### Finding the strain along [0001] under uniaxial stress at which Al4Ir2Ru2Mo (P3m1) has the desired density

The task is to find the strain along [0001] under uniaxial stress that gives Al4Ir2Ru2Mo (P3m1) a density of 8.840 g/cm³ within 0.005 g/cm³. Each run is an SCAN calculation in VASP. Only -1.5, 0, +1.5 and +3 % are available as settings for the runs.

At 0 %, the first calculation gives 8.869 g/cm³. So far the value is too high. The next setting follows from the fact that stretching a crystal usually lowers its density, which points to +3 %. Its result is 8.806 g/cm³. Linearly, the last two runs point to about +1.4 %. The nearest setting is +1.5 %, and the calculation there gives 8.837 g/cm³. With this result inside the tolerance, the search is complete after three runs.